Using CP2K 2026.2 with optB88-vdW, we search for the strain along [100] under uniaxial stress at which the band gap of W2Mo2Te5S3 (Pm) equals 0.435 eV, allowing 0.009 eV. Runs can be performed at -1.5, -0.75, 0, +0.75 and +1.5 %, but not at any intermediate setting.

The first calculation, at 0 %, yields 0.525 eV. The value is above the target. A second run at −1.5 % is needed to find the direction, and gives 0.616 eV. By a linear estimate the target lies near +1.48 %. The nearest setting we can use is +1.5 %, which gives 0.432 eV. This is within the tolerance, so the search ends here after three runs.

The table below lists all runs described above, in the order in which they were made.

```
strain (%)  band gap (eV)
0                   0.525
−1.5                0.616
1.5                 0.432
```